The question was at which strain along [110] under uniaxial stress the uniaxial stress of Al2GaInSb4 (P-4m2) reached 1.0 GPa, within 0.1 GPa. We answered it with PBE calculations in VASP. We could run the calculations at -2, -1, +1 and +2 % and at no other settings.

A first run at +1 % came out at 0.5 GPa.

The current value was too low. The next step followed from the fact that more stretching needs more tensile stress. We chose +2 %. It gave 1.0 GPa.

That fell within the tolerance. No further run was needed.